Using MACE-MPA-0 in MACE, we will calculate the Debye temperature of 9 crystals of space group I4/mmm one by one until we find one at 273 K, allowing a deviation of 10 K.

The table below collects the volume per atom for all candidates, known from earlier calculations.

```
candidate	volume per atom (Å³)
K2PdF4	17.9
Hf3Nb2O10	10.8
Ta3Cu4	14.7
Li2Ta2CdO7	12.2
Zr3HfN4	12.1
Hf2Ti2VN5	10.5
VAl3	14.2
Ta8Pd	18.0
FePd3	14.7
```

What do earlier results for crystals of space group I4/mmm tell us? Mostly, a larger volume per atom goes together with a lower Debye temperature, and we will let this guide the choice.

We begin with FePd3. Its calculated Debye temperature is 340 K. That is too high, so next is a crystal with a larger volume per atom: K2PdF4, at 17.9 Å³. It gives 270 K. This is the crystal we were looking for, so the search is finished.